**Finding the strain along [0001] under uniaxial stress that gives Ti2InN (P6_3/mmc) a chosen volume per atom**

This search looks for the strain along [0001] under uniaxial stress that gives Ti2InN (P6_3/mmc) a volume per atom of 14.25 Å³, to within 0.01 Å³. Each run is an r2SCAN calculation in the unnamed plane-wave code. Runs can be made at -1.5, 0, +1.5 and +3 % only.

The first run is made at 0 %. The result is 14.31 Å³. So far the value was too high. The search moved to −1.5 % because stretching a crystal usually gives it more volume. This run gave 14.25 Å³. This is close enough to the target. The search took two runs in all.